Which biaxial strain in the plane normal to [111] gives CaO (rock salt) the wanted shortest interatomic distance

We search for the biaxial strain in the plane normal to [111] that brings the shortest interatomic distance of CaO (rock salt) to 2.410 Å, allowing 0.002 Å, using PBE in the unnamed code. The available runs cover -0.42, 0, +0.83, +1.25 and +2.5 % and no other settings.

The first run, at 0 %, gives 2.415 Å. So far the result is too high. It is known that stretching a crystal usually moves its atoms apart. This points to -0.42 % as the next setting, which yields 2.410 Å. This is within the tolerance, so the search stops here.